Which of 12 crystals that contain germanium has an effective electron mass of 0.266 mₑ, within 0.020 mₑ? The effective electron mass is calculated for one candidate at a time with r2SCAN in VASP 6.6.1.

The band gap of each candidate is known from earlier calculations and is listed below.

| candidate | band gap (eV) |
|---|---|
| MgCdGeSnO6 (R3) | 2.3 |
| Ge2N2O (Imm2) | 3.1 |
| Mg2Ag4GeSnSe8 (C2) | 0.8 |
| LuNbSiGeO8 (I-4m2) | 3.3 |
| SrGeH2O4 (I-42d) | 4.9 |
| Cs4GePb3Br12 (Im-3m) | 1.7 |
| Ti2Pt2SiGe (R3m) | 1.1 |
| HfGeSn4N8 (Pm) | 0.9 |
| KSrGeO3F (P-6m2) | 3.3 |
| K2GeBr6 (Fm-3m) | 0.9 |
| MgGeSnO5 (Amm2) | 2.6 |
| Si3GeO8 (C2) | 5.6 |

For crystals that contain germanium, previous results indicate that the effective electron mass is mostly larger where the band gap is larger. The choice of candidates is guided accordingly. Cs4GePb3Br12 is calculated first. Its effective electron mass is 0.212 mₑ. The result is too low, so a crystal with a larger band gap is taken next: MgCdGeSnO6, with a band gap of 2.3 eV. It gives 0.256 mₑ. Since the value is sufficiently close to the target of 0.266 mₑ, this is the crystal that was being looked for. The search required two runs.